In this exercise we ask at which biaxial strain in the (010) plane the volume per atom of PtIrSiGe (Pm) reaches 14.931 Å³, within 0.010 Å³. We answer it with PET-OMAD-S calculations in UPET. Only the settings -1.5, -0.75, 0, +0.75 and +1.5 % are open to us, so we work with these.

The first run, at 0 %, gives 15.091 Å³.
With the result too high, we use a piece of physics: stretching a crystal usually gives it more volume. That puts the next setting at -0.75 %, and the calculation gives 15.009 Å³.
The last two runs define a straight line that meets the target at around -1.46 %. At -1.5 %, the closest setting, we get 14.925 Å³.
That meets the target: at -1.5 %, the value is 14.925 Å³, which is close enough to 14.931 Å³. The search took three runs.